For AlP (wurtzite), we look for the share of P replaced by As at which the lattice parameter c comes to 6.33 Å, within 0.01 Å. Each run is a calculation with r2SCAN+D3(BJ)-ATM in the unnamed plane-wave code. Calculations are available only at the following settings: 0, 33.3, 66.7, 83.3 and 100 %.

The first run, at 33.3 %, gives 6.41 Å. Too high, then. One result alone does not show the direction, so the next run is at 66.7 %. The result is 6.49 Å.

The direction was wrong, so we go the other way, to 0 %. The result is 6.33 Å. That is close enough to 6.33 Å, and the search stops after three runs.

The following table gathers every run from this section, in the order in which it was performed.

```
share replaced (%)  c (Å)
33.3                 6.41
66.7                 6.49
0                    6.33
```